The search covers 9 crystals of space group Cm. Goal: a minimum direct gap of 3.15 eV, within 0.04 eV. Each candidate is run separately with PBE0 in PySCF. All crystals were relaxed with PBEsol first.

Each candidate comes with a known mean atomic mass, as follows:

| candidate | mean atomic mass (u) |
|---|---|
| Si5Ge3 | 45 |
| SiSn | 73 |
| Cd2Sn2SeS3 | 80 |
| Al4Sb3As | 69 |
| GeSnTe2 | 112 |
| Al3SbAsP | 51 |
| InSbTe3 | 124 |
| Al2AsP | 40 |
| Ge2Sn2Te3Se | 106 |

For crystals of space group Cm, a higher mean atomic mass has mostly come with a smaller minimum direct gap in earlier results, and the choice uses this.

To begin, Al4Sb3As was calculated. It gives 2.12 eV.

Below target, so Al2AsP is chosen for its lower mean atomic mass of 40 u. It yields 3.13 eV.

The search ends here, after two runs. This crystal is the one sought.